Here we search 12 crystals that contain sodium for one whose band gap comes to 1.792 eV within 0.200 eV. Calculations with r2SCAN in VASP 6.6.1 are run for one candidate at a time. Keep in mind that a different method, PBE, was used to relax the crystal structures before these calculations were done. For each candidate we already know the mean atomic mass, as the following table shows.

| candidate | structure | mean atomic mass (u) |
|---|---|---|
| BaNa2SnO4 | P-6m2 | 45.8 |
| Na2NbSbO6 | R3 | 35.7 |
| Na6CdCl8 | Fm-3m | 35.6 |
| Na2PtO3 | Fddd | 48.2 |
| Na2Re2AsP | P4mm | 87.4 |
| Na3LiC2O6 | Cm | 16.3 |
| NaLi2C3N3O3 | Cm | 13.6 |
| NaFeO2 | C2/m | 27.7 |
| Na2MgSn | P6_3/mmc | 47.2 |
| NaBiO2 | C2/m | 66.0 |
| NaHg | Cmcm | 111.8 |
| KNaBi2O6 | R3 | 57.6 |

To choose among the candidates, we relied on a trend seen in earlier results for crystals that contain sodium: a higher mean atomic mass mostly goes with a smaller band gap.

First we calculate Na6CdCl8, which gives 4.787 eV. The result is above the target. Following the rule of thumb, we turn to a higher mean atomic mass and try Na2Re2AsP (87.4 u), which gives 0.000 eV. From a linear estimate based on the last two results, a mean atomic mass of about 68.0 u should reach the target. The best match left is NaBiO2, at 66.0 u, which gives 1.894 eV. That matches the target of 1.792 eV, and so this crystal is the one sought. The search took three runs in total.